We wish to determine the strain along [100] under uniaxial stress that brings the density of Cs3Bi7Se12 (Cm) to 6.462 g/cm³, to within 0.004 g/cm³. The calculations are made in VASP with PBEsol. The available settings are limited to -1, 0, +1 and +2 %, and the answer must be sought among these.

Our starting point is 0 %, which gives 6.522 g/cm³. The current value is too high. From physics we expect the following: stretching a crystal usually lowers its density. Following this, we continue with +2 % and obtain 6.464 g/cm³. Since this value is close enough to the target of 6.462 g/cm³, the search is complete. It took two runs.